Finding the strain along [100] under uniaxial stress that gives TiAl (P4/nmm) the wanted volume per atom

For TiAl (P4/nmm), I look for the strain along [100] under uniaxial stress that brings the volume per atom to 16.33 Å³, with a tolerance of 0.01 Å³. Each run is an r2SCAN calculation in VASP. I can only run the calculation at the following settings: -1.5, -1, -0.5 and 0 %.

My first run is at −1.5 %. The result is 16.21 Å³. My result is too low at this point. Since stretching a crystal usually gives it more volume, the next setting should be −1 %. It gives 16.25 Å³. A straight line through the last two runs reaches the target at about 0.00 %. The nearest setting available is 0 %, which gives 16.33 Å³. That is close enough to the target of 16.33 Å³, and I stop after three runs.